Here is the question. At which biaxial strain in the (0001) plane does the mean nearest-neighbour distance of Al6GaN7 (R3m) reach 1.887 Å, within 0.001 Å? We answer it with SevenNet-l3i5+D3(BJ) calculations in SevenNet. There are runs at -1, -0.5, 0, +0.5 and +1 %. Those are the only settings we can use.

First try: −0.5 %. That gives 1.892 Å.

The value came out too high. What we know is that stretching a crystal usually moves its atoms apart. So −1 % is the sensible next step. It gives 1.887 Å.

That is close enough to the target. The search took two runs.